## Searching crystals that contain gallium for a target effective hole mass

To find which of 11 crystals that contain gallium reaches an effective hole mass of 0.14 mₑ within 0.02 mₑ, the candidates are calculated in turn with r2SCAN in GPAW 26.7.0. Before the search begins, the band gap of each candidate is taken from earlier calculations and listed in the table that follows.

| candidate | band gap (eV) |
|---|---|
| AlGaAg2Se4 (I-4) | 1.272 |
| ScAlGaInAs4 (Pm) | 0.996 |
| Ga2CdS4 (Ama2) | 1.407 |
| Ga2TeSe2 (P1) | 1.594 |
| NaGaS2 (I-42d) | 3.238 |
| GaInSeS (Pmn2_1) | 1.845 |
| Al3Ga2In5As10 (Pm) | 0.584 |
| Al3GaIn2Sb2As4 (Cm) | 0.997 |
| AlGaCdTe4 (I-4) | 1.869 |
| CsGaCl3 (Fm-3m) | 1.892 |
| GaAlN2 (Cm) | 3.558 |

Among crystals that contain gallium, a larger band gap has mostly gone with a larger effective hole mass in earlier results. This trend guides the choice of candidates.

The first crystal to be calculated is ScAlGaInAs4, and the result is 0.18 mₑ. The last result exceeds the target, so Al3Ga2In5As10 is calculated next, with a smaller band gap of 0.584 eV. It gives 0.14 mₑ. This value matches 0.14 mₑ within the tolerance, so this crystal is the one that was looked for.